Calculations with PBE, carried out in GPAW, were used to determine the pressure at which the volume per atom of Mn3FeGe4 (R3) equals 13.31 Å³ within 0.02 Å³. Results exist for the settings 0, 2, 4 and 6 GPa only. Intermediate settings were not computed.

A first calculation at 6 GPa gives 12.83 Å³. As pressure lowers the volume per atom, and the value obtained so far was too low, the search continued with 4 GPa. The result was 12.98 Å³.

A linear estimate from the last two results places the target near -0.4 GPa. The closest setting, 0 GPa, gives 13.31 Å³. With this result the target of 13.31 Å³ is met within the tolerance, and the search ends.

The runs described above are listed in the table below in the order in which they were carried out.

```
pressure (GPa),volume per atom (Å³)
6,12.83
4,12.98
0,13.31
```